The aim is to find which of 17 crystals that contain tungsten has a formation energy of -0.9824 eV/atom, within 0.0300 eV/atom. The formation energy is calculated for one candidate at a time with PBE+D3(BJ) in VASP.

From earlier calculations, the volume per atom of each candidate is known. The values are given in the following table.

```
candidate     structure  volume per atom (Å³)
WMo3Te2SeS5          Pm                  19.5
WSeS               P3m1                  18.6
Re2W2Te3SeS4         Pm                  20.0
HfWSeS3            P3m1                  19.8
Nb2W2TeSe7         P3m1                  21.0
W4TeS7             P3m1                  18.2
WSeS               C2/m                  18.7
W3MoS8             Pmm2                  17.4
NbW3Se4S4           R3m                  18.6
Ta2W2Se7S          P3m1                  20.3
TaReW2S8          P-6m2                  17.7
TaW3Se2S6          Imm2                  18.3
W3SnTe3Se5           Pm                  23.3
TaWSe2S2             Pm                  19.4
TiWSe4            P-6m2                  20.4
TaNbW2Se7S           Pm                  20.2
WMoTe3Se           P3m1                  23.0
```

Earlier results for crystals that contain tungsten show that those with a larger volume per atom mostly have a higher formation energy. This was used to guide the choice.

The search begins with WMo3Te2SeS5, which gives -0.7306 eV/atom.

Too high a value calls for a smaller volume per atom. The next candidate, TaReW2S8 with 17.7 Å³, gives -0.8490 eV/atom.

Since the value is too high, the next candidate should have a smaller volume per atom. W3MoS8 (17.4 Å³) is chosen and gives -0.9633 eV/atom.

Since the result agrees with -0.9824 eV/atom, this crystal is the one that was looked for.